Calculations with PET-OMat-S in UPET serve to locate the share of Ru replaced by Co at which NiRu2 (P-3m1) reaches a distance to the site's neighbours of 2.639 Å, within 0.003 Å. The available settings were limited to 0, 5.56, 12.5 and 25 %.

The first run, at 5.56 %, gives 2.613 Å. This is too low, and one run does not show which way to go, so a second run is made at 0 %. It gives 2.640 Å. This is within the tolerance, and the search ends after two runs. By interpolating between the runs, the setting that gives exactly 2.639 Å comes to about 0.21 %.